Task: determine the strain along [010] under uniaxial stress for which the density of LuAlGaInO6 (Cm) equals 6.65 g/cm³ to within 0.01 g/cm³, using PBE calculations in VASP 6.6.1. Calculations can only be run at the following settings: -1.2, 0, +1.2 and +2.4 %.

The first run, at 0 %, gives 6.75 g/cm³. The value so far is too high. Since stretching a crystal usually lowers its density, the next setting to try is +2.4 %, which gives 6.65 g/cm³. This is within the tolerance of the target, so the search ends here.